**Screening crystals of space group C2/c for a desired band gap**

Calculations with PBEsol in Quantum ESPRESSO are made for one candidate after another, to find which of 14 crystals of space group C2/c has a band gap of 2.2 eV within 0.2 eV. The formation energy of every candidate is known from previous calculations and is tabulated as follows.

| candidate | formation energy (eV/atom) |
|---|---|
| GaCuSi2O6 | -2.185 |
| Sc3InN4 | -1.512 |
| HfSiGe | -0.562 |
| LaYSi2O7 | -3.273 |
| Sc3GaN4 | -1.578 |
| ScGaO3 | -2.607 |
| AlInSe2 | -0.640 |
| CsReN2F2 | -1.110 |
| RbSbO2 | -1.510 |
| NbAg3O4 | -1.158 |
| Fe2Pd | 0.062 |
| SrC2S2N2 | -0.464 |
| YScSi2O7 | -3.282 |
| Zr3HfO8 | -3.549 |

Within crystals of space group C2/c, earlier data show that crystals with a higher formation energy mostly have a smaller band gap. This is used to direct the search.

1. The first candidate is CsReN2F2, whose band gap comes out as 1.1 eV.
2. The result falls short of the target, so the search turns to a lower formation energy. With GaCuSi2O6, whose formation energy is -2.185 eV/atom, the value is 2.1 eV.

This matches the target of 2.2 eV within the tolerance, so the search is complete.